Which biaxial strain in the (001) plane brings the mean nearest-neighbour distance of CdSe (zinc blende) to 2.647 Å within 0.001 Å? PBEsol runs in Quantum ESPRESSO 7.5 decide it. The settings are limited to -1, 0, +1 and +2 %.

The first setting, 0 %, gives 2.637 Å. Value too low. Because stretching a crystal usually moves its atoms apart, the search moves to +2 %. Result: 2.647 Å. The target of 2.647 Å is met within tolerance, so the search stops here.